Tuning the lattice parameter b of Cu3Ir (Cmmm) by pressure

Goal: a lattice parameter b of 4.3848 Å (within 0.0040 Å) for Cu3Ir (Cmmm), reached by changing the pressure. Calculations were done with PBEsol in Quantum ESPRESSO. Calculations could be set up at 0, 4, 8 and 12 GPa and at no other settings.

Starting at 8 GPa, we obtained 4.3286 Å. Because pressure usually shortens the lattice parameters and the last result was too low, the next setting followed directly: 4 GPa. Its run gave 4.3591 Å. A straight line through the last two runs reached the target at about 0.6 GPa. The nearest available setting was 0 GPa, which gave 4.3835 Å. The target was met at 0 GPa with 4.3835 Å.